Candidates are 8 crystals of space group I-4m2 that contain antimony. Want maximum zone-centre phonon frequency without LO shift at 296 cm⁻¹, within 6 cm⁻¹. PET-OMAD-S in UPET 0.3.1, one at a time. Known mean atomic mass for each candidate:

| candidate | mean atomic mass (u) |
|---|---|
| Ga5BiSb4 | 104.5 |
| Al5BiSb4 | 83.1 |
| AlIn2SbP2 | 73.4 |
| ScGeSbTe4 | 107.1 |
| YGeSbS4 | 58.8 |
| Al3Ga2In2Sb7 | 93.0 |
| In5BiSb4 | 127.0 |
| Ga2InSb2As | 95.5 |

Earlier results on crystals of space group I-4m2 that contain antimony: as the mean atomic mass rises, the maximum zone-centre phonon frequency without LO shift mostly falls. A higher mean atomic mass usually means a lower maximum zone-centre phonon frequency without LO shift. This guides which candidate to try.

Started with Ga2InSb2As. Got 226 cm⁻¹. Too low a result points to a lower mean atomic mass, and AlIn2SbP2, at 73.4 u, is calculated next, yielding 382 cm⁻¹. Linear estimate: mean atomic mass near 85.6 u. Nearest remaining candidate is Al5BiSb4, at 83.1 u. Got 337 cm⁻¹. Linear estimate for mean atomic mass: 91.9 u. Al3Ga2In2Sb7 is closest among those left, with 93.0 u. Value 318 cm⁻¹. End of search. Going by the results and the rule used, the mean atomic mass we want is between 93.0 u and 95.5 u. No candidate left to try is in that window. Nearest so far: Al3Ga2In2Sb7 (318 cm⁻¹).